Matching a desired density within a set of crystals that contain nitrogen

Which of 13 crystals that contain nitrogen has a density of 12.45 g/cm³, within 0.40 g/cm³? To find out, we calculate the density of one candidate after another with LDA in SIESTA.

The following table lists the candidates together with their known mean atomic mass.

| candidate | mean atomic mass (u) |
|---|---|
| YSc4N5 (C2/m) | 33.9 |
| Al2GaInN4 (Amm2) | 36.8 |
| AlN (NiAs type) | 20.5 |
| Hf3InN4 (Pm-3m) | 88.3 |
| Hf2TiRuN4 (Pmmm) | 70.2 |
| Al2GaInN4 (Cm) | 36.8 |
| WMoN2 (P-6m2) | 77.0 |
| ScAlN2 (P-4m2) | 25.0 |
| YAl3B2N6 (Cm) | 23.0 |
| Nb4CN3 (Cmmm) | 53.2 |
| Hf2Nb3N5 (I4/mmm) | 70.6 |
| Zr2SN (R-3m) | 57.1 |
| YAl3N4 (C2/m) | 28.2 |

For crystals that contain nitrogen, previous results indicate that the density is mostly higher where the mean atomic mass is higher. This trend is used to choose candidates.

The search begins with Zr2SN. Its calculated density is 6.56 g/cm³. The result lies below the target. We therefore move to a higher mean atomic mass and calculate Hf3InN4 (88.3 u), which yields 12.64 g/cm³. This crystal therefore meets the requirement, which completes the search.